Which thickness of a film with (11-20) faces gives LiPt (WC type) a mean nearest-neighbour distance of 2.6109 Å? A result within 0.0020 Å counts as a hit. Runs are made with PBE in VASP. Settings in between cannot be run. The allowed settings are 4.1, 5.5, 6.9 and 8.3 Å.

A first run at 5.5 Å gives 2.6245 Å.

This value is too high. One run does not show which way to go. So we make a second run at 6.9 Å. It gives 2.6115 Å. This value is close enough to the target. No further runs are needed.